Finding the share of S replaced by Se that gives Sn2Pb3S5 (C2/m) the wanted density

We look for the share of S replaced by Se that gives Sn2Pb3S5 (C2/m) a density of 7.581 g/cm³, within 0.040 g/cm³. Each run is a PBEsol calculation in VASP. The available settings are 0, 40, 60, 80 and 100 %. No other values can be used.

The first run is at 60 %. It gives 7.259 g/cm³. This is too low. One run does not show which way to go. So we make a second run at 0 %. It gives 6.807 g/cm³. The last step went the wrong way. So we try 80 %, on the other side. This gives 7.424 g/cm³. We keep going in the same direction. At 100 % we get 7.555 g/cm³. This is within the tolerance, so the search ends.

The following table gives each run from the steps above, in the order they were made.

```
share replaced (%)  density (g/cm³)
60                            7.259
0                             6.807
80                            7.424
100                           7.555
```